Which of the crystals that contain carbon reaches a chosen effective electron mass

The task is to find, among 11 crystals that contain carbon, a crystal with an effective electron mass of 1.111 mₑ within 0.030 mₑ. We use mBJ in VASP and treat the candidates one by one. A relaxation with PBEsol precedes these calculations and fixes the crystal structures. For each candidate, the band gap is already known from previous calculations. The table collects these values.

\begin{tabular}{lr}
\hline
candidate & band gap (eV) \\
\hline
Si2CO6 (C2) & 8.61 \\
TiSi4C5 (R3m) & 1.52 \\
Si4GeSn3C8 (R3m) & 1.58 \\
ZnCdC2O6 (R-3) & 5.84 \\
SnCO4 (C2) & 2.82 \\
SiC (P3m1) & 2.71 \\
Hf2CO6 (C2) & 5.93 \\
ZrHgCO (P3m1) & 1.41 \\
CaC2 (I4/mmm) & 2.59 \\
ZrSiC2 (P6\_3mc) & 1.20 \\
Si5SnC6 (Cm) & 1.81 \\
\hline
\end{tabular}

Within crystals that contain carbon, a crystal with a larger band gap mostly also has a larger effective electron mass, according to earlier results. The choice of the next candidate rests on this.

We take Si5SnC6 first and obtain an effective electron mass of 0.324 mₑ.

This result is too low, so we turn to a crystal with a larger band gap: Hf2CO6, whose band gap is 5.93 eV. It gives 1.832 mₑ.

We are above the target and move to CaC2, whose band gap of 2.59 eV is smaller. This gives 0.492 mₑ.

We are below the target and move to ZnCdC2O6, whose band gap of 5.84 eV is larger. This gives 0.809 mₑ.

After four runs, the search ends without a match. The results so far, together with the rule that guides the search, place the wanted crystal at a band gap between 5.84 eV and 5.93 eV, but none of the untried candidates falls in that range. The closest result belongs to ZnCdC2O6, at 0.809 mₑ.